Searching crystals of four elements for a target mean nearest-neighbour distance

We are looking for a crystal among 9 crystals of four elements whose mean nearest-neighbour distance is 1.70 Å, give or take 0.02 Å. Each candidate is calculated separately with PET-OMat-S in UPET 0.3.1.

Before starting, here is the mean atomic mass of every candidate, taken as known.

```
candidate          mean atomic mass (u)
InSbAsN (P3m1)                       81
Y2ZnP2Br2 (R3m)                      66
Zr2Co2SbP (R3m)                      76
In5Sb2As2P (R3m)                    100
TiNbMoC2 (R3m)                       52
TiTa2CrN4 (P3m1)                     65
Mg6TeSe4S (P3m1)                     52
Al2SiGeO7 (Cm)                       24
HfNbCo4Si4 (Cmmm)                    62
```

We can use a trend from earlier results here. For crystals of four elements, those with a higher mean atomic mass mostly also have a larger mean nearest-neighbour distance. The first candidate is TiTa2CrN4, and its mean nearest-neighbour distance comes out as 1.96 Å. Since the result is too high, the next candidate should have a lower mean atomic mass. We take TiNbMoC2 (52 u) and get 2.14 Å. The result for TiNbMoC2 breaks the rule of thumb, a reminder that the mean atomic mass is not the only factor. The search continues. We are above the target. The next crystal, Al2SiGeO7, has a lower mean atomic mass (24 u) and gives 1.71 Å. With this result, the crystal we were after has been found.